### Band gap screening across films that contain oxygen

Question: which of 11 films that contain oxygen has a band gap of 4.22 eV, within 0.20 eV? Band gap was calculated one candidate at a time with r2SCAN in the unnamed plane-wave code. Each candidate already has a calculated mean nearest-neighbour distance from earlier work. These are the values:

| candidate | crystal structure | film | mean nearest-neighbour distance (Å) |
|---|---|---|---|
| Y10S2O13(100) | – | 11 Å, S at the surface | 2.2395 |
| ZrHfO4(100) | P2_1 | 5.1 Å | 1.9988 |
| ZrO2(010) | P2_1/c | 10.5 Å | 2.0380 |
| LiNbO3(11-20) | R3c | 5.1 Å | 1.8512 |
| LiNb2O5(010) | Pmmn | 12.1 Å | 1.8919 |
| BeO(101) | P4_2/mnm | 7.0 Å | 1.5444 |
| ZnGeO3(001) | Pnma | 10.0 Å | 1.8978 |
| MgSiO3(001) | C2/m | 22.2 Å | 1.6913 |
| ZrTiO4(110) | C2/m | 3.7 Å | 1.8565 |
| Ba2MoO4(001) | I4/mmm | 6.7 Å | 2.2507 |
| MgTaNbO6(100) | P-42_1m | 7.1 Å | 1.9066 |

For films that contain oxygen, previous results show a trend: larger mean nearest-neighbour distance, mostly smaller band gap. The choice of candidates follows it.

1. Starting with Ba2MoO4(001), the band gap comes out as 0.00 eV.
2. The result is too low. LiNbO3(11-20), whose mean nearest-neighbour distance is 1.8512 Å and so smaller, gives 4.03 eV.

That is close enough to 4.22 eV to be within the tolerance, so this crystal is the one sought.